## The linear thermal expansion coefficient at 300 K of crystals of the Cu3Au type that contain rhodium: a search for a wanted value

Here we search 12 crystals of the Cu3Au type that contain rhodium for a linear thermal expansion coefficient at 300 K of 12.03 ×10⁻⁶/K, allowing 0.10 ×10⁻⁶/K. The calculations use PBEsol in VASP 6.6.1 and treat one candidate at a time. For reference, we list the Debye temperature of each candidate. These values come from earlier calculations.

| candidate | elastic Debye temperature (K) |
|---|---|
| NbRh3 | 512.78 |
| Pd3Rh | 348.47 |
| ZrRh3 | 449.82 |
| RhIr3 | 457.63 |
| Pt3Rh | 305.92 |
| PdRh3 | 445.02 |
| TaRh3 | 473.13 |
| AgRh3 | 388.18 |
| VRh3 | 555.37 |
| Au3Rh | 180.09 |
| CuRh3 | 428.25 |
| HfRh3 | 410.61 |

Among crystals of the Cu3Au type that contain rhodium, a higher Debye temperature has mostly gone together with a smaller linear thermal expansion coefficient at 300 K in earlier results. This helps us decide which candidate to try next. We start the search with Pt3Rh and obtain 8.04 ×10⁻⁶/K. This is too low, so we turn to a crystal with a lower Debye temperature: Au3Rh, whose Debye temperature is 180.09 K. It gives 12.01 ×10⁻⁶/K. Since this falls within the tolerance, this crystal is the answer, found after two runs.